**Search among crystals of four elements for a wanted density**

The search covers 8 crystals of four elements. Sought: a density of 6.613 g/cm³ within 0.300 g/cm³, calculated with MACE-MPA-0 in MACE, one candidate per run. The mean atomic mass is already known for each candidate:

| candidate | structure | mean atomic mass (u) |
|---|---|---|
| HfSi2GeS8 | P3m1 | 47.0 |
| Ba2TiNbO6 | Fm-3m | 51.1 |
| TiNi4SiO8 | F-43m | 31.3 |
| AlInHgO4 | R3m | 58.1 |
| Y2SiGeO7 | Cm | 35.5 |
| TiTaWC3 | P3m1 | 74.8 |
| ZrHf3C2N2 | P4mm | 84.8 |
| LiLu4AlS8 | F-43m | 70.7 |

The choice of candidate relies on earlier results for crystals of four elements, in which a higher mean atomic mass mostly came with a higher density.

For TiTaWC3, calculated first, the result is 11.769 g/cm³. A lower mean atomic mass should lower the result. Candidate Ba2TiNbO6 (51.1 u) gives 6.156 g/cm³. From a linear estimate the target lies at a mean atomic mass of about 53.0 u. AlInHgO4, with 58.1 u, comes nearest of those left and gives 7.446 g/cm³. No crystal found. The results and the search rule place the mean atomic mass of the wanted crystal between 51.1 u and 58.1 u. None of the remaining untried candidates lies in that interval. Nearest value: 6.156 g/cm³, for Ba2TiNbO6.